Searching among films with (010) faces for a target ionisation energy

The search covers 13 films with (010) faces, looking for an ionisation energy of 5.9 eV within 0.1 eV. I calculated the ionisation energy for one candidate at a time, with LDA in GPAW.

The table below lists the band gap for each candidate, as known from earlier calculations.

```
candidate	crystal structure	film	band gap (eV)
ZrHfO4(010)	Pmmn	5.3 Å	2.5
HfO2(010)	P2_1/c	5.1 Å	1.9
GaAl3As4(010)	Cm	4.0 Å	1.9
MgZnO2(010)	Cm	4.9 Å	2.1
AlIn3As4(010)	Cm	4.2 Å	1.5
YTaO4(010)	P2/c	10.7 Å	4.2
Sc2AlIn3N6(010)	C2/m	9.5 Å	0.6
ScInCu2O4(010)	C2/m	4.8 Å	0.7
CdSb(010)	Pbca	12.2 Å	0.3
KNO3(010)	Pnma	10.6 Å	2.4
GaIn2AsP2(010)	Imm2	18.3 Å	0.8
MgZn2S3(010)	Cc	11.5 Å	2.6
AlInCu2O4(010)	C2/m	6.0 Å	0.5
```

The choice is guided by earlier results for films with (010) faces: in those, a larger band gap mostly came with a higher ionisation energy.

1. For the first run I took ScInCu2O4(010), and the result is 4.7 eV.
2. This is less than the target, which points toward a larger band gap. GaAl3As4(010), with 1.9 eV, gives 5.9 eV.

That is close enough to 5.9 eV, so the search stops with this crystal.